# Selecting from crystals that contain oxygen by density

Problem: which of the 13 crystals that contain oxygen has a density of 6.710 g/cm³, to within 0.300 g/cm³? The density is calculated with PBE+D3(BJ) in GPAW 26.7.0, one candidate at a time. For every candidate the mean atomic mass is known in advance:

```
candidate  structure  mean atomic mass (u)
TiHgBi2O6       P4mm                    76
Hg2O           Pn-3m                   139
SnPb3O4           Pm                   101
GeO2        P4_2/nmc                    35
ScInO3          P3m1                    42
Nb2O5           C2/c                    38
ZrV2H2O6       P-3m1                    26
PbO             Pbcm                   112
AuIO4          I-42m                    65
In2O           Pn-3m                    82
BiClO         P4/nmm                    87
Si2N2O          Imm2                    20
ZrPbBr2O2       P4mm                    82
```

In earlier results for crystals that contain oxygen, the mean atomic mass and density mostly rise together, a higher mean atomic mass going with a higher density. This shapes the choice.

The first candidate is SnPb3O4. Its density comes out at 8.862 g/cm³.

The result is too high, so a crystal with a lower mean atomic mass comes next: TiHgBi2O6, with a mean atomic mass of 76 u. It gives 8.317 g/cm³.

Too high, so ScInO3 is tried next, with its lower mean atomic mass of 42 u. Result: 5.328 g/cm³.

The linear estimate for the mean atomic mass is about 58 u. The nearest candidate left is AuIO4 (65 u), giving 6.486 g/cm³.

That matches the target within the tolerance, and the search is complete after four runs.